Which of the crystals that contain phosphorus has the wanted band gap?

Out of 12 crystals that contain phosphorus, which one has a band gap of 1.43 eV (within 0.10 eV)? To find out, we calculated the band gap for the candidates one after the other, using r2SCAN in GPAW. Before these calculations, the crystal structures had been relaxed with PBEsol.

For every candidate the mean atomic mass is already known, and we list it here.

| candidate | structure | mean atomic mass (u) |
|---|---|---|
| In3P2N | P3m1 | 70.07 |
| TaP | I4_1md | 105.96 |
| B4SbAsP2 | Pmm2 | 37.73 |
| Na3P | P6_3/mmc | 24.99 |
| NaPN2 | I-42d | 20.49 |
| AgBiPCl | Pmn2_1 | 95.82 |
| AlGa2P3 | P6_3mc | 43.23 |
| CsPTeH2O3 | Cm | 42.69 |
| AlIn3P4 | R3m | 61.92 |
| OsP2 | Pnnm | 84.06 |
| Ga4PN3 | P-43m | 43.99 |
| Rb4HgP2 | R-3m | 86.34 |

Earlier results for crystals that contain phosphorus show that those with a higher mean atomic mass mostly have a smaller band gap. We used this to guide which candidate to try.

1. First we calculated CsPTeH2O3: 3.15 eV.
2. The result is too high. In3P2N, with a mean atomic mass of 70.07 u, is a candidate with a higher mean atomic mass, and it gives 0.00 eV.
3. The linear estimate from the last two results is a mean atomic mass of about 57.64 u. We chose AlIn3P4, the nearest of those left at 61.92 u, and got 1.54 eV.

In the end the search came up empty. To hit 1.43 eV, we would need a crystal whose mean atomic mass is between 61.92 u and 70.07 u, going by the trend in our results and the rule we followed. There is no untried candidate in that range, so we stopped after three runs. The closest value we saw was 1.54 eV, for AlIn3P4.